Calculations with PET-MAD-S 1.6 in UPET are used to determine the biaxial strain in the (010) plane at which the in-plane stress of HfAlGaMoO8 (Cm) comes to −9.2 GPa, within a tolerance of 0.8 GPa. The settings available for the runs are limited to -2.4, -1.2, +1.2 and +2.4 %.

The first run, at −1.2 %, gives −4.2 GPa.

The result up to this point is too high. It is known that more stretching needs more tensile stress, so the setting has to be shifted accordingly, and with −2.4 % the calculation gives −8.7 GPa. Since this is within the tolerance, no further runs are needed, and the search ends after two runs.